## Search among films with (010) faces for a given ionisation energy

Which of 12 films with (010) faces has an ionisation energy of 6.11 eV, within 0.07 eV? The ionisation energy is calculated with TPSS in VASP, one candidate at a time. The crystal structures had been relaxed beforehand with r2SCAN. For reference, the band gap of each candidate, known from previous calculations, is tabulated here.

| candidate | crystal structure | film | band gap (eV) |
|---|---|---|---|
| CdSb(010) | Pbca | 8.3 Å | 0.726 |
| GeSnO4(010) | Cmmm | 10.0 Å | 1.196 |
| Cd2TeSe(010) | Pmn2_1 | 8.9 Å | 1.488 |
| Cd3SeS2(010) | Imm2 | 12.6 Å | 1.450 |
| Al2InSb3(010) | Imm2 | 13.3 Å | 0.658 |
| Sn3Te2Se(010) | C2/m | 13.1 Å | 0.600 |
| RbK2Cl3(010) | Immm | 6.4 Å | 5.162 |
| In3SbAsP(010) | Imm2 | 4.4 Å | 1.095 |
| CaLiN(010) | Pnma | 3.6 Å | 0.329 |
| MgZn2Se3(010) | Imm2 | 18.3 Å | 2.127 |
| Li5AlO4(010) | Pmmn | 12.8 Å | 3.417 |
| Pb5Se2S3(010) | Immm | 6.1 Å | 1.603 |

For films with (010) faces, a larger band gap has mostly been found together with a higher ionisation energy in earlier results. The next candidate was selected on this basis. The search begins with Al2InSb3(010), which gives 4.74 eV. Too low. Next is MgZn2Se3(010), whose band gap is larger (2.127 eV). Result: 6.08 eV. This matches the target within the tolerance, and the search ends with this crystal.